Among 14 crystals of space group P1 that contain tellurium, a crystal with a volume per atom of 23.8 Å³, within 0.8 Å³, is sought. Candidates are calculated one after the other with PBE in VASP 6.6.1. The following table gives the mean atomic mass, already known, for each candidate.

```
candidate        mean atomic mass (u)
NbTe                           110.25
Mg3Te                           50.13
Be4Cd4Te5O3                     73.23
BaTe                           132.47
Hf2SnTe6                       137.92
Te                             127.60
Mg3CdTe4                        86.97
Mg3ZnTe4                        81.09
Bi6Te                          197.35
Zn5Be2CdHg4Te12                116.29
In2Te2O                        100.17
InAg9Te8Se2                    113.22
MgCd5Te6                       112.66
Nb2MoTe6                       116.37
```

In choosing candidates, use is made of earlier results for crystals of space group P1 that contain tellurium, in which a larger volume per atom was mostly found where the mean atomic mass was higher.

A first calculation was made for Mg3CdTe4, giving 35.1 Å³. The last result lies above the target, which points to a crystal with a lower mean atomic mass. Mg3Te, at 50.13 u, produces 24.2 Å³. The target is reached with Mg3Te, whose result is 24.2 Å³, after two runs.